### Which thickness of a film with (100) faces gives WMo (Cmmm) the wanted surface energy

The question is at which thickness of a film with (100) faces the surface energy of WMo (Cmmm) reaches 8.948 J/m², within 0.007 J/m². I answered it with LDA calculations in PySCF 2.15.1. Runs are possible only at 6.3, 7.8, 9.4 and 10.9 Å.

At 7.8 Å, the first run gives 9.030 J/m². The value is too high. With only one run the direction is unknown, so I tried 9.4 Å, which gives 8.953 J/m². The result is within the tolerance. The search is finished after two runs.